Searching among crystals of space group Imm2 for a crystal with a given mean nearest-neighbour distance

I search 16 crystals of space group Imm2 for a mean nearest-neighbour distance of 2.5195 Å, allowing 0.0400 Å. One candidate at a time, I compute the mean nearest-neighbour distance with MACE-MPA-0 in MACE 0.3.16.

I use the known mean atomic mass of the candidates, given in the following table.

```
candidate    mean atomic mass (u)
Si9Sn5                      60.45
ZrAl2PbO6                   44.84
SiC                         20.05
Ga3In2As3N2                 69.16
Si2Ge2SnC                   55.36
Al3Co                       34.97
BaSrBi                     144.64
SbAsTe2Se                  106.17
HfTi2NbO8                   41.26
SiGe5                       65.21
GeSn3C2                     75.46
Ge2N2O                      37.85
Mg2CdSnO4                   42.97
Ta4Al7Co                    80.97
Ta3VWC5                     83.77
Nb2AsP                      72.93
```

Among crystals of space group Imm2, a higher mean atomic mass has mostly gone with a larger mean nearest-neighbour distance in earlier results, and this guides my choice.

I start with Mg2CdSnO4, whose mean nearest-neighbour distance comes out as 2.0580 Å.

Since that falls short, I pick Nb2AsP, with the higher mean atomic mass of 72.93 u. Its result is 2.5494 Å.

This crystal meets the requirement, and the search ends.